# Finding the biaxial strain in the (001) plane that gives Sr2TiO4 (I4/mmm) the wanted effective hole mass

The goal is an effective hole mass of 1.372 mₑ for Sr2TiO4 (I4/mmm), within 0.004 mₑ. We change the biaxial strain in the (001) plane and calculate the effective hole mass with PBEsol, using VASP. Only the settings -3, -2, -1 and 0 % can be used for the runs.

The first run is at 0 %. It gives 1.435 mₑ. The first run used the setting at one end of the range, and its value is too high. Only settings on one side are left. The next run uses −1 %. It gives 1.403 mₑ. A straight line through the last two points crosses the target near −2.0 %. The closest setting we can run is −2 %. It gives 1.370 mₑ. This is close enough to 1.372 mₑ. We stop after three runs.